At which thickness of a film with (10-10) faces does the surface energy of TiSiC2 (P6_3mc) reach 2.056 J/m², within 0.003 J/m²? Calculations with PBEsol in VASP 6.6.1 answer this. Only the settings 5.6, 8.4, 11.2 and 14 Å are available for calculation.

Starting at 14 Å, we get 2.063 J/m².

The search starts at an extreme setting, and the value there is too high. That leaves only one direction to go. Setting 11.2 Å comes next and yields 2.055 J/m².

This result lies close enough to the target of 2.056 J/m², and the search ends after two runs.